## What biaxial strain in the (001) plane gives FeNiPt2 (Cmmm) the wanted density

Question: at which biaxial strain in the (001) plane does the density of FeNiPt2 (Cmmm) reach 16.410 g/cm³, within 0.030 g/cm³? I answer it with EAM calculations in LAMMPS. My calculations are restricted to -1, 0, +1 and +2 %, so the answer has to come from those runs.

Run 1, at -1 %, gives 16.636 g/cm³. The last result is too high, and stretching a crystal usually lowers its density. I therefore chose 0 % as the next setting. Result: 16.493 g/cm³. The linear estimate from the last two runs is about +0.6 %. Nearest setting available: +1 %. Result: 16.347 g/cm³. Neither 0 % nor +1 % gets within the tolerance of the target, although 16.410 g/cm³ lies between their results and no setting lies between them. I record +1 % as closest, at 16.347 g/cm³. By linear interpolation, 16.410 g/cm³ would be reached at about +0.6 %.